The task is to find, among 9 crystals of space group P3m1, one with a minimum direct gap of 2.72 eV within 0.10 eV. Candidates are calculated one after another using PBE in GPAW 26.7.0. The table below lists the mean nearest-neighbour distance of every candidate, taken from earlier calculations.

| candidate | mean nearest-neighbour distance (Å) |
|---|---|
| Si3GeO8 | 1.63 |
| Mg2ZnCdO4 | 2.01 |
| B4Sb2AsP | 2.11 |
| Zn3CdTe4 | 2.69 |
| Zn3TeSeS | 2.47 |
| Al2GaN3 | 1.92 |
| YBiO3 | 2.33 |
| CuAgCl2 | 2.40 |
| Zn6Se5S | 2.45 |

To guide the choice, we rely on earlier results for crystals of space group P3m1: where the mean nearest-neighbour distance is larger, the minimum direct gap is mostly smaller.

Our first candidate, CuAgCl2, gives 0.32 eV.

The result is below the target, so we move to a crystal with a smaller mean nearest-neighbour distance. We choose Al2GaN3 (1.92 Å), which gives 2.75 eV.

That is within the tolerance, so the search ends here after two runs.